Goal: a band gap of 2.71 eV, within 0.20 eV, among 13 crystals of two elements. Method PBE0, program VASP, one crystal per run. Candidates with their volume per atom, as calculated before:

| candidate | structure | volume per atom (Å³) |
|---|---|---|
| ZnS | wurtzite | 19.9 |
| InAs | wurtzite | 28.3 |
| BeO | rock salt | 5.9 |
| ScN | zinc blende | 14.5 |
| MgS | wurtzite | 22.6 |
| InN | zinc blende | 15.5 |
| GaSb | zinc blende | 28.8 |
| CdS | wurtzite | 25.5 |
| BP | zinc blende | 11.5 |
| BaO | rock salt | 21.1 |
| Si3N4 | P6_3/m | 10.3 |
| ZnTe | P6_422 | 26.0 |
| CdTe | P6_422 | 31.2 |

Previous results for crystals of two elements: larger volume per atom, mostly smaller band gap. Used to order the candidates.

1. First candidate: MgS. Band gap: 5.22 eV.
2. Above target. The next candidate, GaSb, has a larger volume per atom of 28.8 Å³ and returns 1.46 eV.
3. Estimate by straight line: volume per atom ≈ 26.7 Å³. Next ZnTe (26.0 Å³): 1.92 eV.
4. This is too low, so the next candidate has a smaller volume per atom: CdS, with 25.5 Å³. It gives 2.84 eV.

This is the crystal sought. Search closed.